This section determines, by PBEsol calculations in ABINIT, the biaxial strain in its plane that brings the ionisation energy of WMoSe4 (single layer) to 5.30 eV within 0.01 eV. Calculations are available only at the following settings: 0, +1, +2 and +3 %.

Run 1: at 0 %, result 5.23 eV. An extreme setting was used first and gave a value below the target. The search is thus confined to the settings on the opposite side, of which +1 % is taken next. It yields 5.28 eV. Right direction, insufficient step. Next run at +3 %: 5.38 eV. With the target enclosed between the values at +1 % and +3 %, the next setting is +2 %, which lies between them. It yields 5.33 eV. None of the available settings gives a result within the tolerance of the target value. The results for +1 % and +2 %, which are neighbours, enclose 5.30 eV. The closer one belongs to +1 % and amounts to 5.28 eV. Linear interpolation places the target at about +1.4 %.